### Adjustment of the share of Al replaced by In for a chosen lattice parameter a of Al2GaAsP2 (Cm)

To find the share of Al replaced by In that gives Al2GaAsP2 (Cm) a lattice parameter a of 17.91 Å within 0.05 Å, I ran a series of PBEsol calculations with the unnamed code. Only a fixed set of settings could be run, namely 0, 25, 50, 75 and 100 %.

I began at 0 %, which gave 17.01 Å. At the extreme setting used first, the result came out too low. This left settings on one side only, and the following run, at 50 %, gave 17.46 Å.

According to a linear estimate, the target lies at about 100 %. The run at 100 %, as close to this as the settings allow, gave 17.93 Å. With this value inside the tolerance, I ended the search, having made three runs.